At which share of Nb replaced by V does the density of states near the Fermi level of TaNbN2 (P31m) come to 0.142 states/eV per atom, within 0.008 states/eV per atom? Calculations with PBE, performed in SIESTA 5.4.2, are used to answer this. Calculations are available only at the following settings: 0, 33.3, 66.7 and 100 %.

At 66.7 %, the initial run gives 0.197 states/eV per atom. The value is too high, and one run alone does not indicate the direction of change. A second run at 33.3 % gives 0.165 states/eV per atom. Drawing a straight line through the two most recent results gives an estimate of about 9 %. At 0 %, the nearest setting available, the value is 0.124 states/eV per atom. The target of 0.142 states/eV per atom lies between the results for the neighbouring settings 0 % and 33.3 %, but neither result is within the tolerance. The closest is 0 %, with 0.124 states/eV per atom. A straight line between the two results reaches the target at about 15 %.